We have 15 crystals of three elements. We want one with an effective hole mass of 0.585 mₑ, give or take 0.030 mₑ. Each candidate is calculated separately with PBEsol+SOC in GPAW. All structures had already been relaxed with PBEsol. The values here were calculated on those structures.

The table below lists the band gap for each candidate. These values come from earlier calculations.

```
candidate         band gap (eV)
ZrSiC2 (R3m)                0.9
Mg2SeS (P3m1)               2.6
AlBAs2 (P-4m2)              0.5
Si3SnC4 (P-43m)             1.7
Zn2SeS (P3m1)               1.3
GaAlN2 (R3m)                2.7
TiGeO4 (I-4m2)              2.5
TiSi2C3 (P6_3mc)            1.1
InBN2 (P3m1)                0.8
GaAlP2 (R3m)                1.4
KSnP (P6_3mc)               0.9
ScBN2 (P3m1)                1.9
Al3As2P (Imm2)              1.2
Cd2SeS (P3m1)               0.5
GaBN2 (P3m1)                3.4
```

Here is a rule of thumb for crystals of three elements. When the band gap is larger, the effective hole mass is mostly larger, too. Earlier results support this, and we use it to choose. Take InBN2 first. It gives 0.378 mₑ. Below target. We go to Al3As2P, with its larger band gap of 1.2 eV, and get 0.269 mₑ. The rule of thumb fails for Al3As2P. Its result is further from the target. The band gap is only part of the picture. We fell short. So we pick Si3SnC4, which has a larger band gap of 1.7 eV. The result is 0.602 mₑ. This is close enough to 0.585 mₑ. So this crystal is the one we wanted.